# Target volume per atom of PdPt3Si3Ge (Pm) and the corresponding strain along [010] under uniaxial stress

We require the strain along [010] under uniaxial stress that brings the volume per atom of PdPt3Si3Ge (Pm) to 15.42 Å³ (tolerance 0.01 Å³). Runs were made with VASP 6.6.1 at the r2SCAN level. The settings that can be calculated are -1, 0, +1 and +2 %. Values in between cannot be run.

Starting at +2 %, the value obtained is 15.46 Å³. The result stands too high, and stretching a crystal usually gives it more volume. On that basis +1 % is chosen next and gives 15.41 Å³. This is within tolerance of the target, so the search ends after two runs. An interpolation between the results places an exact 15.42 Å³ at about +1.20 %.